Calculations with tblite at the GFN1-xTB level are applied to 8 crystals that contain boron, one at a time, to find a crystal whose elastic constant C12 is 61 GPa within 3 GPa. Previous calculations have established the mean nearest-neighbour distance for each candidate, and the table that follows gathers these results.

| candidate | structure | mean nearest-neighbour distance (Å) |
|---|---|---|
| Al5B2As5P2 | R3m | 2.253 |
| B4SbP3 | P-43m | 2.022 |
| AlB4N5 | R3m | 1.584 |
| B4AsP3 | R3m | 1.987 |
| BAs | P-6m2 | 1.930 |
| Al6GaBAs8 | P3m1 | 2.353 |
| B2PN | R3m | 1.698 |
| Al3BAs2P2 | P3m1 | 2.255 |

Earlier results for crystals that contain boron point to a common trend: where the mean nearest-neighbour distance is larger, the elastic constant C12 is mostly lower. This relation guided the choice of candidates.

AlB4N5 is taken as the first candidate and yields 135 GPa. Too high a result leads next to Al5B2As5P2, whose mean nearest-neighbour distance of 2.253 Å is larger, and the calculation gives 66 GPa. On a linear estimate from the two latest results, the target corresponds to a mean nearest-neighbour distance of roughly 2.301 Å, so Al3BAs2P2 (2.255 Å), the closest of those left, is calculated next and yields 60 GPa. Al3BAs2P2 meets the target with 60 GPa, after three runs.